We determine, through calculations with Stillinger-Weber in LAMMPS, the share of S replaced by Te at which the lattice parameter c of Cd2SeS (R3m) equals 21.151 Å within 0.060 Å. Runs were possible at 0, 25, 50, 75 and 100 % and at no other settings, which limits the question to these points.

We begin at 25 %, which yields 20.859 Å.

The result lies below the target, and with only one run the direction is unknown, so a second run follows at 75 %, giving 21.437 Å.

From the last two runs, a linear estimate puts the target at roughly 50 %. At 50 %, the closest setting available, the result is 21.140 Å.

This lies within the tolerance, so the search ends here.

For reference, the runs discussed so far are gathered below in the sequence in which they were performed.

| share replaced (%) | c (Å) |
|---|---|
| 25 | 20.859 |
| 75 | 21.437 |
| 50 | 21.140 |